# Dependence of the density of Zn2CuAs2O8 (P-1) on biaxial strain in the (010) plane

At what biaxial strain in the (010) plane does the density of Zn2CuAs2O8 (P-1) equal 4.687 g/cm³ to within 0.007 g/cm³? This is determined by MACE-MPA-0 calculations in MACE. The set of permitted settings is restricted to 0, +0.75, +1.5 and +2.25 %.

At 0 % the calculation yields 4.702 g/cm³.

The current result is too high, and stretching a crystal usually lowers its density. The search therefore moves to +0.75 %. Result: 4.666 g/cm³.

Between the neighbouring settings 0 % and +0.75 % the result passes 4.687 g/cm³, yet both results lie outside the tolerance. The best available setting is 0 %, giving 4.702 g/cm³. A linear estimate puts the target at roughly +0.31 %.